# Screening crystals that contain germanium by elastic constant C13

Here the target is an elastic constant C13 of 25.27 GPa, within 3.00 GPa. There are 12 crystals that contain germanium to choose from. We work through them one at a time with PET-MAD-S 1.6 in UPET. The table shows the mean nearest-neighbour distance for every candidate, taken from earlier calculations.

| candidate | structure | mean nearest-neighbour distance (Å) |
|---|---|---|
| Li4MgHg2Ge | R3m | 2.766 |
| Si5Ge2C3 | R3m | 1.988 |
| HfAgGe | I4/mmm | 2.707 |
| SiGe | R-3m | 2.374 |
| GeS2 | P3_121 | 2.231 |
| Cu2GePbSe4 | I-4 | 2.498 |
| Si3Ge5Sn2 | I-4m2 | 2.469 |
| Si3GeC2 | I-4m2 | 1.988 |
| CuAuGe2 | P-3m1 | 2.539 |
| Ge2TeSe | P4/mmm | 2.907 |
| SiGeSn6 | P-4m2 | 2.710 |
| Si3Ge3N8 | R-3m | 1.831 |

Among crystals that contain germanium, a larger mean nearest-neighbour distance mostly goes with a lower elastic constant C13. We use this to choose the next candidate.

First up is HfAgGe, with a result of 74.41 GPa.

Too high. The next candidate should have a larger mean nearest-neighbour distance. We take Ge2TeSe (2.907 Å), which gives 9.19 GPa.

The last two results, joined by a straight line, point to a mean nearest-neighbour distance of roughly 2.858 Å. Next: Li4MgHg2Ge (2.766 Å), result 16.35 GPa.

That is too low. So we pick a crystal with a smaller mean nearest-neighbour distance: SiGeSn6, whose mean nearest-neighbour distance is 2.710 Å. It gives 35.36 GPa.

The search ends here without a match. The results so far and the rule behind the search suggest that the wanted crystal should have a mean nearest-neighbour distance between 2.710 Å and 2.766 Å. None of the untried candidates falls in that range. The closest result was that of Li4MgHg2Ge, at 16.35 GPa.